The question here is the biaxial strain in its plane at which the mean nearest-neighbour distance of ZrHfTaS6 (single layer) comes to 2.4925 Å, within 0.0010 Å. It is answered by calculations with PBEsol in VASP 6.6.1. Calculations can be done at -1.2, 0, +1.2 and +2.4 % and at no other setting.

The search begins at 0 %, with a result of 2.4864 Å. It is known that stretching a crystal usually moves its atoms apart. With the current value too low, the search continues at +1.2 %, which yields 2.4932 Å.

The result lies close enough to 2.4925 Å, so the search stops after two runs. Between the runs, an interpolation gives about +1.08 % as the setting for exactly 2.4925 Å.